Crystals of space group P4/mmm that contain silver: search by Debye temperature

Among 12 crystals of space group P4/mmm that contain silver, one with a Debye temperature of 234.9 K (tolerance 5.0 K) is wanted. Candidates are calculated singly with MACE-MPA-0 in MACE 0.3.16. Earlier calculations give the following values of volume per atom for the candidates.

```
candidate  volume per atom (Å³)
Zn2AgAu                   16.08
Mg2AgAu                   18.17
CuAgPt2                   15.25
NiAgPt2                   14.96
AgPd2Sn                   17.50
Al2CuAg                   15.04
TiAg3                     17.74
InNiCuAg                  15.32
SrAgO2                    15.34
Mn3Cu5Ag2                 14.02
AgRh3                     15.04
BaYAg2O5                  15.10
```

Among crystals of space group P4/mmm that contain silver, a larger volume per atom has mostly gone with a lower Debye temperature in earlier results. The search uses this to pick candidates.

For CuAgPt2, the first candidate, the calculated Debye temperature is 244.0 K.

Too high. The next candidate, SrAgO2, has a larger volume per atom of 15.34 Å³ and gives 343.9 K.

This runs against the rule of thumb. The result for SrAgO2 lies further from the target, so the volume per atom does not tell the whole story. Since the value is too high, we choose Mg2AgAu, whose volume per atom is larger at 18.17 Å³. The result is 225.4 K.

A straight line through the two latest results suggests a volume per atom of about 17.94 Å³. The next run is for TiAg3, at 17.74 Å³, and gives 220.6 K.

The result for TiAg3 moved away from the target, against the rule of thumb, so the volume per atom is not all that counts. Since the value is too low, we choose AgPd2Sn, whose volume per atom is smaller at 17.50 Å³. The result is 235.8 K.

With this result, the sought crystal is found and the search is complete.